The search covers 14 crystals that contain aluminium. Its aim is an effective hole mass of 2.40 mₑ, within 0.08 mₑ. Each step is one calculation with PBE+D3 in CP2K 2026.2. Relaxation of the structures was done separately, with PBE.

Earlier calculations provide the minimum direct gap for all candidates. The table gives them.

```
candidate          minimum direct gap (eV)
AlGa3In2N6 (P3m1)                     0.50
LuAl3O6 (R3)                          4.91
Al6GaAs6P (Imm2)                      1.47
Al5As4P (R3m)                         1.90
Al4B3P7 (Cm)                          0.94
AlGa5N6 (R3)                          2.09
Al6GaAs6N (Imm2)                      0.95
AlGa3O6 (Cm)                          2.52
Al2B3PN4 (Imm2)                       1.08
LaAlO3 (R-3c)                         4.06
AlGaO3 (R-3c)                         2.83
MgZnAl4O8 (F-43m)                     4.29
Al4SbAsP2 (Cm)                        0.95
AlGaIn2S6 (Cm)                        1.26
```

Earlier results for crystals that contain aluminium show a trend. Those with a larger minimum direct gap mostly have a larger effective hole mass. This guides the choice of candidate.

The first candidate is AlGaO3. Its effective hole mass comes out as 0.77 mₑ.

This is below the target. The next candidate should have a larger minimum direct gap. The choice is LuAl3O6 (4.91 eV), which gives 2.35 mₑ.

The crystal matches the target within the tolerance. No further candidates are needed.